The aim was to find the strain along [010] under uniaxial stress at which the uniaxial stress of ZnGa2In2CuO8 (Pm) reached 0.9 GPa, within 0.2 GPa. This was answered with r2SCAN calculations in VASP 6.6.1. Only the settings -2, -1, +1 and +2 % were available for the runs.

The first run, at +2 %, gave 2.1 GPa. With the value so far too high, the search moved to the side indicated by the physics, because more stretching needs more tensile stress. The run at -1 % gave -1.1 GPa. The last two runs, joined by a straight line, met the target near +0.9 %. The next run used +1 %, as near as was available, and gave 1.0 GPa. The value lay within the tolerance, which ended the search.

The following table lists the runs in the order they were made.

```
strain (%)	uniaxial stress (GPa)
2	2.1
-1	-1.1
1	1.0
```